Calculations with GFN1-xTB in tblite 0.8.0 were used to find the biaxial strain in the (001) plane that brought the volume per atom of Si4Ge5Sn (I-4m2) to 24.00 Å³, within 0.04 Å³. We could run the calculations at -3.6, -2.4, -1.2 and 0 %, and at no other settings.

The first run, at -1.2 %, gave 23.71 Å³. The value so far was too low. Since stretching a crystal usually gives it more volume, the next run used 0 %, on the side this pointed to, and gave 23.98 Å³. This result was close enough to the target of 24.00 Å³, within the tolerance, and the search was finished.